This section describes a search: at which strain along [001] under uniaxial stress does the volume per atom of TaNb4Ru5 (P2/m) come to 16.162 Å³, within 0.008 Å³? The calculations were done with PET-OMat-S, using UPET. Keep in mind that calculations can be run only at 0, +0.8, +1.6 and +2.4 %, so the answer has to be one of these settings.

A first run at 0 % yields 16.101 Å³. The result so far is too low, and stretching a crystal usually gives it more volume. On that basis the search continues with +0.8 %, which returns 16.139 Å³. A straight line through the last two runs reaches the target at about +1.28 %. The nearest available setting is +1.6 %, which gives 16.180 Å³. The search ends without a match. The target of 16.162 Å³ falls between the results for +0.8 % and +1.6 %, which are neighbours among the available settings, yet both miss it by more than the tolerance. Of the two, +1.6 % comes closest at 16.180 Å³. Interpolating linearly, the target would be reached at about +1.25 %.